Aim of these runs: find the strain along [11-20] under uniaxial stress at which the transverse strain of Si5Ge (P3m1) comes to -0.3 % within 0.1 %. Method: PET-MAD-S 1.6, program: UPET. I can only run the calculations at -2.4, -1.2, +1.2 and +2.4 %.

At +2.4 % the first run gives -0.5 %. The last result is too low, and a crystal that is stretched in one direction usually shrinks across it. I therefore chose +1.2 % as the next setting. Result: -0.2 %. That is inside the tolerance, and I need no further runs.